Among 11 crystals that contain gallium, we look for an effective electron mass of 0.471 mₑ within 0.010 mₑ, computing each candidate with r2SCAN+D3(BJ) in VASP. The crystal structures stem from an earlier relaxation with PBE+D3(BJ). For each candidate, the band gap is known from earlier calculations. The table lists these values.

```
candidate	structure	band gap (eV)
GaInS2	P3m1	1.4
GaInSeS	Cm	1.4
Ga4TeSe3	P3m1	0.9
GaInS2	R3m	1.4
Mg3Ga2Cl2O5	I4/mmm	2.4
GaIn3Se3S	P3m1	0.9
GaBAsN	P-6m2	0.9
Al3Ga5Se6S2	P3m1	1.3
GaIn3Se2S2	P3m1	0.9
Al2GaBN4	Pmm2	2.4
Ga4Tl4Se5S3	P3m1	0.3
```

Among crystals that contain gallium, a larger band gap mostly goes with a larger effective electron mass, according to earlier results. We use this to pick the next candidate.

The first candidate is Ga4TeSe3, and its effective electron mass comes out as 0.122 mₑ.

This is too low, so we take a crystal with a larger band gap next: Mg3Ga2Cl2O5, whose band gap is 2.4 eV. It gives 0.473 mₑ.

That is within the tolerance, so the search has found its crystal.